Search over pressure for KCrF3 (cubic perovskite). Target volume per atom: 13.082 Å³ within 0.060 Å³. Each run is a PBEsol calculation in VASP. Calculations can be done for 0, 2, 4, 6 and 8 GPa and for no other settings.

Run 1, at 0 GPa: 14.019 Å³. Pressure lowers the volume per atom. The value so far is too high. So 4 GPa is tried next. It gives 13.384 Å³. The last two points on a straight line give about 5.9 GPa for the target. The run goes to 6 GPa, the nearest option, and gives 13.118 Å³. This is close enough. The search is complete after three runs.